At which share of N replaced by C does the longitudinal speed of sound of TaNbN2 (C2) come to 6.61 km/s, to within 0.02 km/s? Calculations with PET-OMat-S in UPET are used to answer this. Calculations are available only at the following settings: 33.3, 66.7, 83.3 and 100 %.

A first calculation at 33.3 % returns 6.84 km/s. At the extreme setting used first, the value was too high. This leaves only the settings on one side to be tried. The run at 83.3 % gives 6.61 km/s. This meets the target: at 83.3 % the value is 6.61 km/s, after two runs in total.